**LaHO2 (P2_1/m): adjusting biaxial strain in the (001) plane to reach a required effective hole mass**

We seek the biaxial strain in the (001) plane for which the calculated effective hole mass of LaHO2 (P2_1/m) equals 3.177 mₑ within 0.010 mₑ. All runs use PBEsol in VASP 6.6.1. Only the settings -4.5, -3, -1.5 and 0 % can be computed.

The search starts at 0 %. The result there is 2.914 mₑ.

An extreme setting was used first, and the value it produced is below the target. Because no setting lies further out, the search proceeds inward to −3 %, which gives 3.076 mₑ.

A linear estimate gives about −4.9 %. The next run uses the nearest available setting, −4.5 %, and yields 3.171 mₑ.

This meets the target of 3.177 mₑ within the tolerance. The search is complete.